**Finding the share of Br replaced by I that gives MgBr2 (CdI2 type) a chosen density**

At which share of Br replaced by I does the density of MgBr2 (CdI2 type) reach 4.618 g/cm³, within 0.040 g/cm³? Calculations with PBE+D3(BJ) in VASP 6.6.1 answer this. For this question the available settings are 0, 37.5, 62.5, 87.5 and 100 %. No other values can be computed.

The search starts at 62.5 %, with a result of 4.322 g/cm³. This is too low. With only one run, the direction is not yet known, so a second run is made at 100 %. It gives 4.600 g/cm³. This meets the target of 4.618 g/cm³ within the tolerance, and no further runs are needed.